We want the biaxial strain in the (11-20) plane at which Ti2SiGe (P-6m2) has a Fermi velocity of 3.24 ×10⁵ m/s, with a tolerance of 0.02 ×10⁵ m/s. Each run is a PBEsol calculation in VASP. Only the following settings can be used in a run: -2, -1, 0, +1 and +2 %.

Starting at 0 %, the calculation gives 3.05 ×10⁵ m/s.

This is too low. One run does not show which direction to go, so a second run is made at −2 %. It gives 3.24 ×10⁵ m/s. No further runs are needed, because this value is within the tolerance. In total, the search took two runs.